**Screening crystals that contain molybdenum by longitudinal speed of sound**

One of 10 crystals that contain molybdenum is to be found whose longitudinal speed of sound is 5.1 km/s, to within 0.1 km/s. PET-MAD-S 1.6 calculations in UPET 0.3.1 treat one candidate at a time. Known volumes per atom of the candidates, from earlier calculations:

```
candidate	volume per atom (Å³)
MoTeS (F-43m)	22.49
NbWMo2 (Heusler)	16.28
NbMo (Cmme)	16.89
WMoS3O (Amm2)	16.21
HfMoCN (R3m)	11.08
MoSiGe (Fdd2)	14.11
Al5AgWMo (P4/mmm)	15.31
Ru2Mo2As3C (P3m1)	13.96
WMo2Si6 (C222)	13.26
NbMo5 (P4/mmm)	16.11
```

Guide: among crystals that contain molybdenum, earlier results link a larger volume per atom with a lower longitudinal speed of sound in most cases. First candidate: MoSiGe, with 6.6 km/s. The value exceeds the target, so the choice moves to a larger volume per atom. NbWMo2 (16.28 Å³) gives 5.1 km/s. This matches the target of 5.1 km/s, so this crystal is the one sought. The search ends after two runs.